Which of 11 films with (001) faces has an ionisation energy of 8.308 eV, within 0.100 eV? The ionisation energy is calculated for one candidate at a time, with PBE0@PBE in GPAW. All structures were first relaxed with r2SCAN, and the calculations were then performed on them. The following table gives the band gap of the candidates, as obtained in earlier calculations.

\begin{tabular}{lrrr}
\hline
candidate & crystal structure & film & band gap (eV) \\
\hline
BaBr2(001) & Pnma & 4.9 Å & 7.0 \\
SiGeO4(001) & P-42\_1m & 16.8 Å & 3.7 \\
C(001) & Ia-3 & 6.7 Å, H-capped & 4.1 \\
LiH(001) & rock salt & 10.1 Å & 3.9 \\
NaCl(001) & rock salt & 14.0 Å & 7.2 \\
HfSnO4(001) & P2\_1/c & 10.7 Å & 4.9 \\
Al2Si2O7(001) & C2/c & 8.8 Å & 7.2 \\
NaIO4(001) & I4\_1/a & 11.7 Å & 5.1 \\
Ge(001) & diamond & 4.3 Å, H-capped & 3.9 \\
CsClO4(001) & F-43m & 12.1 Å & 8.1 \\
ZnSi2SnO6(001) & C2/c & 7.7 Å & 5.0 \\
\hline
\end{tabular}

For films with (001) faces, earlier results indicate that a larger band gap mostly goes with a higher ionisation energy, and the choice of candidates is guided by this.

Starting with NaIO4(001), the ionisation energy is found to be 9.939 eV. The result exceeds the target. The next candidate therefore has a smaller band gap: LiH(001) (3.9 eV), which gives 5.077 eV. From the last two results, a linear estimate places the target near a band gap of 4.7 eV. HfSnO4(001), with 4.9 eV, is the nearest candidate left and gives 8.358 eV. The result falls within the tolerance, and the search among the crystals stops here after three runs.